For LaCuO2 (R-3m), which pressure gives a density of 5.551 g/cm³ within 0.030 g/cm³? Calculations with r2SCAN in VASP 6.6.1 decide. Runs can be made only at 0, 4, 8 and 16 GPa.

Run 1 (0 GPa): 5.383 g/cm³. The value so far is too low. Since pressure raises the density, the next setting is 8 GPa, on the side this indicates. It gives 5.743 g/cm³.

The linear estimate is about 3.7 GPa, and the nearest setting available is 4 GPa. It gives 5.572 g/cm³. That meets the target of 5.551 g/cm³ within the tolerance, so no further run is needed.

Summary of runs in the sequence carried out:

\begin{tabular}{lr}
\hline
pressure (GPa) & density (g/cm³) \\
\hline
0 & 5.383 \\
8 & 5.743 \\
4 & 5.572 \\
\hline
\end{tabular}